Can one of 10 crystals that contain silicon reach a mean nearest-neighbour distance of 2.411 Å? A match within 0.010 Å counts. We test candidates one after another with PET-OMat-S, run in UPET.

The table below gives the mean atomic mass of each candidate, which is known in advance.

\begin{tabular}{lrr}
\hline
candidate & structure & mean atomic mass (u) \\
\hline
Zr2VCo3Si3 & Amm2 & 54.94 \\
ZrWSi2Ge2 & C2 & 79.42 \\
Zr2Si3Pb & C2/m & 78.98 \\
HfPtSi & Pnma & 133.89 \\
VPdSiGe & Pm & 64.52 \\
HfSiGeSn3N8 & Pm & 53.39 \\
Si7Ge & P3m1 & 33.65 \\
NiRu3Si3Ge & Pm & 64.85 \\
ZrNb3Si4 & Pmm2 & 60.29 \\
Ti2Ni2Si3Ge & Pm & 46.25 \\
\hline
\end{tabular}

Earlier results give a useful hint, at least for crystals that contain silicon. The mean atomic masses and mean nearest-neighbour distances mostly move together. So a candidate with a higher mean atomic mass likely has a larger mean nearest-neighbour distance.

ZrWSi2Ge2 comes first. It gives 2.624 Å.

Too high. HfSiGeSn3N8 has a lower mean atomic mass, namely 53.39 u, so it comes next. It gives 1.912 Å.

A linear estimate points to a mean atomic mass near 71.63 u. The nearest remaining candidate is NiRu3Si3Ge, with 64.85 u. Its result is 2.408 Å.

This is the crystal the search was looking for.